# Adjustment of strain along [001] under uniaxial stress to a target transverse strain in MgZnW2O8 (P2)

This section determines, by calculation with PBEsol in VASP, the strain along [001] under uniaxial stress that gives MgZnW2O8 (P2) a transverse strain of 0.38 % to within 0.08 %. At settings other than -2.4, -1.2, +1.2 and +2.4 %, no runs could be done.

A first run is made at +2.4 %. It gives −0.74 %.

It is known that a crystal that is stretched in one direction usually shrinks across it. With the current value too low, the search therefore moves to −1.2 %, where the result is 0.39 %.

The deviation from the target is now within the tolerance, and the search is concluded.

Interpolation between the runs places a value of exactly 0.38 % at about −1.17 %.